A search was undertaken among 10 crystals of two elements for a density of 12.784 g/cm³, within 0.500 g/cm³. Candidates are treated individually, with PET-OMat-S in UPET. The mean atomic mass of each candidate is already known and is listed in the following table.

\begin{tabular}{lr}
\hline
candidate & mean atomic mass (u) \\
\hline
Ru2P (antifluorite) & 77.70 \\
AuO2 (Fd-3m) & 76.32 \\
In2S3 (Cc) & 65.16 \\
CoPd (P3m1) & 82.68 \\
TaCo2 (P6\_3/mmc) & 99.61 \\
Cr2Te3 (R-3) & 97.36 \\
CoIr3 (Cmmm) & 158.90 \\
CrPt4 (I4/m) & 166.46 \\
ZrO2 (P2\_1/c) & 41.07 \\
NiB (Pnma) & 34.75 \\
\hline
\end{tabular}

For crystals of two elements, a higher mean atomic mass has mostly been accompanied by a higher density in earlier results. This relation is used to direct the search.

The search started from CoIr3, for which the calculated density is 19.197 g/cm³. Since the value exceeds the target, the next candidate was chosen with a lower mean atomic mass. This is TaCo2, at 99.61 u, and the result was 13.082 g/cm³. This crystal meets the requirement, and the search is accordingly closed.